## Identification of a crystal with a specified minimum direct gap among crystals of space group Pm

Calculations with LDA in GPAW 26.7.0 were run one candidate at a time to find which of 15 crystals of space group Pm gives a minimum direct gap of 1.53 eV within 0.10 eV. Before these calculations, all structures were relaxed with PBEsol.

The table below gives the known mean atomic mass for every candidate.

```
candidate    mean atomic mass (u)
Zr3HfSe8                     90.3
AlGa5P6                      46.8
AlGa5N6                      38.3
Al3BiO6                      38.6
TaNb2VO10                    41.3
Ba2SrTi3O9                   43.3
BaSrTi2O6                    41.7
AlGa5As6                     68.8
Ga5In3N8                     50.3
AlGa2BN4                     29.2
GaIn2BP4                     54.3
Si2GeN4                      26.4
Si3Ge2SnN8                   32.9
YSc4InN6                     39.0
YAl2Ga4InN8                  40.5
```

For crystals of space group Pm, earlier results indicated that the minimum direct gap was mostly smaller where the mean atomic mass was higher. The search made use of this.

1. The initial candidate, TaNb2VO10, yielded a minimum direct gap of 1.77 eV.
2. With the result too high, the search moved to a higher mean atomic mass: AlGa5P6 (46.8 u), which gave 1.49 eV.

The requirement was met, and no further crystals were examined.